### Band gap across films that contain mercury: search for a target value

Candidates come from a set of 10 films that contain mercury, and PBE calculations in VASP 6.6.1 give the band gap of each in turn until one reaches 1.163 eV, within 0.050 eV. From earlier calculations, the mean nearest-neighbour distance of every candidate is already known:

| candidate | crystal structure | film | mean nearest-neighbour distance (Å) |
|---|---|---|---|
| HgZnTe2(11-20) | R3m | 6.8 Å | 2.689 |
| CdHgAsI(11-20) | R3m | 9.2 Å | 2.620 |
| ZnHg2Te3(010) | Imm2 | 13.8 Å | 2.733 |
| Na2ZnHgSb2(100) | – | 9 Å, Hg at the surface | 2.941 |
| InHg(001) | – | 8 Å, In at the surface | 3.182 |
| HgSe(110) | zinc blende | 8.9 Å | 2.632 |
| ZnHgTeSe(11-20) | R3m | 8.8 Å | 2.576 |
| ZnCdHg2S4(010) | Cm | 4.1 Å | 2.388 |
| KHg2(110) | Imma | 9.0 Å | 3.296 |
| ZnHg2Te2Se(100) | I-4m2 | 4.5 Å | 2.628 |

The search draws on earlier results for films that contain mercury, which show that a larger mean nearest-neighbour distance mostly comes with a smaller band gap.

The search begins with InHg(001). Its band gap comes out at 0.000 eV.

Too low, so we turn to CdHgAsI(11-20), whose mean nearest-neighbour distance of 2.620 Å is smaller. It gives 1.162 eV.

This crystal matches the target of 1.163 eV, so no further candidate is needed.